# Selecting among films with (111) faces by their surface energy

Which of 10 films with (111) faces has a surface energy of 0.694 J/m², within 0.060 J/m²? The surface energy was calculated for one candidate at a time with SevenNet-0 in SevenNet 0.13.0. Earlier calculations provide the mean nearest-neighbour distance for every candidate, as given in the following table.

| candidate | crystal structure | film | mean nearest-neighbour distance (Å) |
|---|---|---|---|
| La3In(111) | Cu3Au type | 8.8 Å | 3.5273 |
| SrBi3(111) | Cu3Au type | 14.4 Å | 3.3976 |
| CrAu3(111) | Cu3Au type | 4.7 Å | 2.8826 |
| BaF2(111) | fluorite | 7.2 Å | 2.6632 |
| Fe3Pt(111) | Cu3Au type | 8.6 Å | 2.5148 |
| FeNi3(111) | Cu3Au type | 4.0 Å | 2.4106 |
| Pt3O4(111) | Pm-3n | 4.8 Å | 1.9360 |
| Mg3Pd(111) | Cu3Au type | 12.0 Å | 2.8406 |
| HfRh3(111) | Cu3Au type | 9.1 Å | 2.6950 |
| W(111) | bcc | 22.8 Å | 2.6496 |

The selection is guided by earlier results for films with (111) faces: in these, a larger mean nearest-neighbour distance mostly goes with a lower surface energy.

1. A first calculation on W(111) yields 4.421 J/m².
2. To lower the result, a candidate with a larger mean nearest-neighbour distance is needed. La3In(111), at 3.5273 Å, gives 0.495 J/m².
3. The last two results define a straight line. It reaches the target at a mean nearest-neighbour distance of about 3.4828 Å. Among those left, SrBi3(111) is closest, at 3.3976 Å, and gives 0.205 J/m².
4. Against the rule of thumb, SrBi3(111) takes the result further from the target. This indicates that the mean nearest-neighbour distance does not account for everything, and the search is continued. To raise the result, a candidate with a smaller mean nearest-neighbour distance is needed. CrAu3(111), at 2.8826 Å, gives 0.709 J/m².

The result falls within the tolerance, so this crystal is the one that was looked for, and the search ends after four runs.